# Finding the strain along [0001] under uniaxial stress at which Co2RuSi6 (P-3m1) reaches a given mean nearest-neighbour distance

We seek the strain along [0001] under uniaxial stress at which Co2RuSi6 (P-3m1) has a mean nearest-neighbour distance of 2.2821 Å, to within 0.0010 Å. The mean nearest-neighbour distance is calculated with PBEsol using Quantum ESPRESSO. Consider only -3, -1.5, 0, +1.5 and +3 %, since runs at any other setting are not possible here.

At 0 %, the calculation yields 2.2876 Å. The value so far is too high. Since stretching a crystal usually moves its atoms apart, the next setting is -3 %. It gives 2.2773 Å. The line through the two most recent results meets the target at roughly -1.6 %. Rounded to an available setting, this is -1.5 %, giving 2.2819 Å. Since this agrees with the target 2.2821 Å within the tolerance, the search stops here.